## Screening of crystals of space group I-4m2 for a target maximum zone-centre phonon frequency without LO shift

Which of 13 crystals of space group I-4m2 has a maximum zone-centre phonon frequency without LO shift of 629 cm⁻¹, within 20 cm⁻¹? Candidates were calculated one at a time using PET-OMat-S in UPET 0.3.1. The mean atomic mass of each candidate was already known and is listed below.

| candidate | mean atomic mass (u) |
|---|---|
| HfCoNiSi2 | 70.5 |
| Al3As2P | 43.6 |
| VMoC | 53.0 |
| TaAlAgRu | 104.2 |
| Cd5Te2S3 | 91.3 |
| CoNiCuMo | 69.3 |
| In2BSb2As | 93.1 |
| CoNiCu2 | 61.2 |
| LiLaSb2O7 | 45.6 |
| AlIn2As3 | 80.2 |
| GeSn2 | 103.3 |
| Zn2CdSe2S | 72.2 |
| LaCoAgGe2 | 90.2 |

For crystals of space group I-4m2, earlier results indicated that the maximum zone-centre phonon frequency without LO shift was mostly lower where the mean atomic mass was higher. The search made use of this. Run one was done for LiLaSb2O7 and gave 797 cm⁻¹. To bring the value down, a higher mean atomic mass was needed. CoNiCu2, at 61.2 u, was calculated and returned 271 cm⁻¹. A straight-line estimate through the two latest results pointed to a mean atomic mass near 50.6 u. Among the candidates left, VMoC (53.0 u) was closest. Its result was 767 cm⁻¹. The search was closed after three runs with no crystal found. The guiding rule and the results placed the required mean atomic mass between 53.0 u and 61.2 u. No remaining candidate had a mean atomic mass in that interval. The nearest value recorded was 767 cm⁻¹, for VMoC.